The task was to determine at which biaxial strain in the (0001) plane WMoS4 (R3m) has a density of 6.30 g/cm³ to within 0.01 g/cm³. I answered it with PET-OMat-S+D3(BJ) runs in UPET 0.3.1. The available settings are limited to 0, +0.75, +1.5 and +2.25 %, and I have no runs at any other value.

I started at 0 % and obtained 6.44 g/cm³.

The last value was too high. Because stretching a crystal usually lowers its density, I chose +0.75 % for the next run, and it gave 6.37 g/cm³.

From a straight line through the last two runs I expected the target near +1.50 %. The run at +1.5 %, the nearest setting, gave 6.30 g/cm³.

The result lies within the tolerance of the target, so no further runs are needed.